This brief seeks the pressure that brings the density of Ba2TiNbO6 (P4/mmm) to 6.604 g/cm³ within 0.020 g/cm³, using PBEsol in the unnamed plane-wave code. Only the following settings can be calculated: 0, 2.5, 5, 7.5 and 10 GPa.

At 10 GPa, the first result is 6.842 g/cm³. Current value: too high. As pressure raises the density, the search turns to 7.5 GPa, which returns 6.765 g/cm³. Drawing a straight line through the last two results gives about 2.3 GPa, so the next run is at 2.5 GPa, the nearest setting. It gives 6.600 g/cm³. With 6.600 g/cm³ at 2.5 GPa, the target of 6.604 g/cm³ is reached after three runs.